We seek, among 14 crystals of space group P-6, a crystal whose mean nearest-neighbour distance is 1.8232 Å to within 0.0300 Å. Each candidate is calculated in turn using PBEsol in GPAW. For all candidates, the mean atomic mass is available beforehand:

| candidate | mean atomic mass (u) |
|---|---|
| Ti3Co3SiGe2 | 54.9 |
| Ta5NbN6 | 90.1 |
| Si3Pb3N8 | 58.4 |
| Fe6SiGeSn | 61.6 |
| TaNbVN3 | 61.1 |
| Sr6AlInN6 | 53.7 |
| Ti3Co3Si2Ge | 49.9 |
| Si3Ge3N8 | 29.6 |
| Si3Sn3N8 | 39.5 |
| Hf3Si3N8 | 52.3 |
| Zr3Co3SiGe2 | 69.3 |
| Pd6SiGe2 | 90.2 |
| TaRuC2 | 76.5 |
| Hf3Rh3SiGe2 | 113.1 |

Among crystals of space group P-6, a higher mean atomic mass mostly goes with a larger mean nearest-neighbour distance, according to earlier results. The search uses this rule.

The first run concerns TaRuC2 and gives 2.0882 Å. The value exceeds the target, so the choice moves to a lower mean atomic mass. Ti3Co3SiGe2 (54.9 u) gives 2.3999 Å. Contrary to the expected trend, Ti3Co3SiGe2 lies further from the target. The mean atomic mass alone does not decide the outcome, and we proceed. To bring the value down, Si3Ge3N8 (mean atomic mass 29.6 u, so lower) is tried: 1.7721 Å. The line through the two most recent results reaches the target near a mean atomic mass of 31.7 u. We take Si3Sn3N8 (39.5 u) and obtain 1.8228 Å. The search therefore ends with this crystal.